**Effective electron mass of crystals that contain indium: locating a target value**

Among 12 crystals that contain indium, we look for one with an effective electron mass of 0.34 mₑ, to within 0.01 mₑ. Candidates are calculated one after another with r2SCAN+rVV10 in VASP. The structures used here are those relaxed with PBEsol. The table gives the minimum direct gap of the candidates, taken from earlier calculations.

```
candidate,structure,minimum direct gap (eV)
ScInSe3,P6_3/mmc,0.57
YInO3,R32,3.39
GaInB2N4,P3m1,0.83
RbInTe2,I4/mcm,1.67
InTlTe2,I4/mcm,0.77
GaIn3O6,R3,2.13
Y2ScInN4,R3m,1.88
TaInGe2O6,P4/mmm,1.93
In2S3,Cc,2.06
Ga3InP4,R3m,1.45
ZnAlInO4,R3m,2.36
SrLaInO4,I4mm,4.10
```

In earlier results for crystals that contain indium, the minimum direct gap and the effective electron mass mostly rise together: a larger minimum direct gap, a larger effective electron mass. This trend guides the search among the candidates.

The search begins with ZnAlInO4, which gives 0.28 mₑ. The value is below the target. The next candidate, YInO3, has a larger minimum direct gap of 3.39 eV and yields 0.34 mₑ. This crystal meets the target 0.34 mₑ within the tolerance, so it is the one sought. The search ends after two runs.